Suppose we want the lattice parameter c of Si2Ge5Sn (R3m) to be 40.2757 Å, give or take 0.0400 Å. What pressure is needed? Calculations with PBE, using CP2K, will tell us. You cannot pick any setting you like, though. A run can be carried out at 0, 1.5, 3 and 4.5 GPa only.

Starting at 4.5 GPa, we obtain 39.4445 Å. At the moment the value is too low. It helps to recall that pressure usually shortens the lattice parameters. Following this, we choose 3 GPa, and the result is 39.6930 Å. Using a linear estimate based on the last two runs, the target should lie at about -0.5 GPa. We try 0 GPa, the nearest available setting, which gives 40.2759 Å. This lies within the tolerance, so the search is finished after three runs.

The table below lists every run described above, in the order in which they were carried out.

```
pressure (GPa)    c (Å)
4.5             39.4445
3               39.6930
0               40.2759
```